### Setting the lattice parameter a of LaCuS2 (P2_1/c): a search over pressure

Search over pressure for LaCuS2 (P2_1/c). Goal: lattice parameter a 6.49 Å ± 0.03 Å. Each run uses PBEsol in CP2K 2026.2. Runs are available only at 0, 4, 8 and 16 GPa.

The search begins at 4 GPa, with a result of 6.32 Å. The value is too low. Since pressure usually shortens the lattice parameters, the next setting is 0 GPa, which gives 6.47 Å. This meets the target of 6.49 Å within tolerance, so no further runs are needed.